The aim is the pressure at which Mo2C (Pbcn) has a volume per atom of 12.388 Å³ (tolerance 0.020 Å³). Runs were done with CHGNet 0.3.0 in the chgnet package. Only 0, 2.5, 5 and 7.5 GPa can be run, and nothing in between.

Starting at 0 GPa gives 12.608 Å³.

Current result: too high. Pressure lowers the volume per atom, so the correction points one way, and 5 GPa is the next run. It gives 12.376 Å³. This meets the target within the tolerance. Total: two runs.